## Finding the strain along [11-20] under uniaxial stress at which SiGe2 (P3m1) has the desired transverse strain

The aim is to find the strain along [11-20] under uniaxial stress at which the transverse strain of SiGe2 (P3m1) comes to 0.44 %, within 0.04 %. Calculations with PET-OMAD-S in UPET 0.3.1 are used for this. Only the settings -2, -1, +1 and +2 % are available for runs.

The initial run at +1 % gives a value of -0.23 %. It is known that a crystal that is stretched in one direction usually shrinks across it. With the current value too low, this points to -1 % as the next setting, which gives 0.22 %.

A linear estimate through the two latest runs gives about -2.0 %. The run at the nearest setting, -2 %, yields 0.43 %. This agrees with the target of 0.44 % within the tolerance. The search stops.